## Matching a target ionisation energy across films with (100) faces

Which of 13 films with (100) faces reaches an ionisation energy of 8.0 eV, within 0.1 eV? We answer this with PBE in VASP, calculating one candidate at a time. From earlier calculations, the band gap of every candidate is known:

| candidate | crystal structure | film | band gap (eV) |
|---|---|---|---|
| Mg3ZnO4(100) | – | 8 Å, Mg at the surface | 2.31 |
| Cd5Te2S3(100) | I-4m2 | 8.8 Å | 1.09 |
| MgTa2O6(100) | P4_2/mnm | 7.2 Å | 3.12 |
| GaInO3(100) | C2/m | 12.9 Å | 1.61 |
| Mg5Te3Se2(100) | C2/m | 9.2 Å | 1.52 |
| GaPO4(100) | I-4 | 10.0 Å | 3.12 |
| ZrTiO4(100) | C2/m | 5.1 Å | 2.29 |
| CdSb2(100) | Pna2_1 | 5.7 Å | 1.08 |
| TiO2(100) | P4_2/mnm | 4.6 Å | 3.16 |
| GaIn2As2P(100) | I-4m2 | 4.2 Å | 1.31 |
| CaHfTeO2(100) | I4mm | 3.8 Å | 1.64 |
| Ga4InP5(100) | Imm2 | 5.9 Å | 0.60 |
| Al3As2P(100) | I-4m2 | 8.0 Å | 1.19 |

The search draws on a trend from earlier results: films with (100) faces with a larger band gap mostly have a higher ionisation energy.

The search begins with ZrTiO4(100), which gives 5.9 eV. Too low, so we choose TiO2(100), whose band gap is larger at 3.16 eV. Its result is 8.0 eV. This crystal reaches the target of 8.0 eV within the tolerance, and the search stops.